We look for the strain along [100] under uniaxial stress that gives Bi3SbTe6 (Pm) a mean nearest-neighbour distance of 3.0982 Å, within 0.0010 Å, using rev-vdW-DF2 calculations in VASP. The available runs cover -2.4, -1.2, 0, +1.2 and +2.4 % and nothing in between.

We start at 0 % and obtain 3.0882 Å.

It is known that stretching a crystal usually moves its atoms apart. With the current value too low, the search moves to +2.4 % and obtains 3.0976 Å.

This lies close enough to the target to end the search.